This page tracks a search: what strain along [110] under uniaxial stress brings the volume per atom of HfSiO4 (F-43m) to 23.08 Å³, to within 0.01 Å³? The calculations use PBEsol in the unnamed code. Only -2.4, -1.2, 0, +1.2 and +2.4 % are available as settings for the runs.

The first run, at 0 %, gives 23.03 Å³.

So far the result is too low. We know that stretching a crystal usually gives it more volume, so the next run uses +1.2 % and gives 23.08 Å³.

That is close enough to the target of 23.08 Å³, and the search ends.